**The bulk modulus across crystals that contain carbon and the search for a chosen value**

The aim is to identify, among 14 crystals that contain carbon, one with a bulk modulus of 272.58 GPa within 9.00 GPa, and to this end the candidates are calculated one at a time with PET-OMat-S in UPET. Previous calculations supply the formation energy of all candidates considered here, which are listed in the following table.

```json
[
  {"candidate": "Ta4CN", "structure": "P-3", "formation energy (eV/atom)": -0.79},
  {"candidate": "Ta2CrC3", "structure": "P-3m1", "formation energy (eV/atom)": -0.35},
  {"candidate": "Mn6Ni2CN", "structure": "P4/mmm", "formation energy (eV/atom)": -0.11},
  {"candidate": "VAlC2", "structure": "R3m", "formation energy (eV/atom)": 0.14},
  {"candidate": "MgTl2C2", "structure": "P-3m1", "formation energy (eV/atom)": 1.25},
  {"candidate": "SiC", "structure": "NiAs type", "formation energy (eV/atom)": 0.52},
  {"candidate": "ScCrInC", "structure": "P-6m2", "formation energy (eV/atom)": -0.28},
  {"candidate": "In4C3N", "structure": "Pm-3m", "formation energy (eV/atom)": 1.18},
  {"candidate": "YNbCS", "structure": "R3m", "formation energy (eV/atom)": -0.99},
  {"candidate": "Hf2TiCN2", "structure": "P3m1", "formation energy (eV/atom)": -1.54},
  {"candidate": "Si2Ge3Sn2C", "structure": "R3m", "formation energy (eV/atom)": 0.50},
  {"candidate": "Ti4V2CN", "structure": "P-3m1", "formation energy (eV/atom)": -0.59},
  {"candidate": "Ta2NbCN2", "structure": "P3m1", "formation energy (eV/atom)": -0.92},
  {"candidate": "Zr2Nb2WC5", "structure": "R-3m", "formation energy (eV/atom)": -0.54}
]
```

Among crystals that contain carbon, a higher formation energy has mostly gone together with a lower bulk modulus in earlier results, which provides a guide for the search.

For the first candidate, Ta2NbCN2, the result is 311.95 GPa. With the value too high, the next choice is Zr2Nb2WC5, which has a higher formation energy of −0.54 eV/atom and gives 263.11 GPa. The last two results, joined by a straight line, point to a formation energy of about −0.61 eV/atom. The search therefore continues with Ti4V2CN, whose formation energy of −0.59 eV/atom is the closest among those left, and obtains 148.11 GPa. The outcome for Ti4V2CN goes against the rule of thumb, since it lies further from the target, and so the formation energy cannot be all that matters. The search carries on. Because the value is below the target, Ta4CN is tried next, since its formation energy of −0.79 eV/atom is lower. It returns 272.84 GPa. This crystal is therefore the one that was sought, and the search ends here.